### Finding the thickness of a film with (001) faces that gives AlN (rock salt) the wanted minimum direct gap

Goal: the thickness of a film with (001) faces that brings the minimum direct gap of AlN (rock salt) to 3.316 eV, within 0.006 eV. Each run is a calculation with PBE in VASP. For reference, the settings that can be run are 6.1, 8.1, 10.1 and 12.2 Å. Values in between cannot be computed directly.

First run: at 6.1 Å, the value is 3.172 eV. The starting point was the extreme setting, and the value it produced was too low. Because no setting lies further out, the remaining candidates are all on one side. Running 10.1 Å gives 3.319 eV. This meets the target of 3.316 eV within the tolerance, which ends the search.